Which share of Si replaced by Ge gives W2MoSi6 (C222) the wanted lattice parameter c

The goal is the share of Si replaced by Ge that brings the lattice parameter c of W2MoSi6 (C222) to 6.83 Å, with a tolerance of 0.01 Å. The runs use PBE in CP2K 2026.2. Only the settings 0, 33.3, 50, 83.3 and 100 % are available for runs.

The search begins at 0 %, with a result of 6.63 Å. An extreme setting gives the first value, and that value is too low. The search therefore continues on the one remaining side with 33.3 %, which returns 6.70 Å. A straight line through the two latest results meets the target near 95 %, so the next run uses 100 % and returns 6.83 Å. This lies within the tolerance of the target, so the search ends here.